# Density of states near the Fermi level of HfTa2NbN4 (P-6m2) as a function of biaxial strain in the (0001) plane

The biaxial strain in the (0001) plane at which HfTa2NbN4 (P-6m2) has a density of states near the Fermi level of 0.213 states/eV per atom (tolerance 0.006 states/eV per atom) is determined from a series of PBEsol calculations with Quantum ESPRESSO 7.5. Calculations are available only at 0, +1.2, +2.4 and +3.6 %.

An initial calculation at 0 % gives 0.187 states/eV per atom. The value from the first run, taken at the outermost setting, was too low. This left one side of the range open, and +1.2 % was tried next, with the result 0.212 states/eV per atom. This meets the target within the tolerance. No further runs were made.